Search over biaxial strain in the (001) plane for a target strain normal to the plane of Rb2InCuCl6 (Fm-3m)

The aim was to find the biaxial strain in the (001) plane at which the strain normal to the plane of Rb2InCuCl6 (Fm-3m) reached 3.04 %, within 0.30 %. This was determined by calculations with PET-OMAD-S in UPET 0.3.1. Runs were possible only at the following settings: -2.4, -1.2, +1.2 and +2.4 %.

A first calculation was carried out at -1.2 % and gave 1.56 %.

The current value was too low, and because a crystal that is stretched in a plane usually gets thinner across it, the search turned to the side this implied. At -2.4 % the result was 3.02 %. This met the target of 3.04 % within the tolerance, and no further runs were made.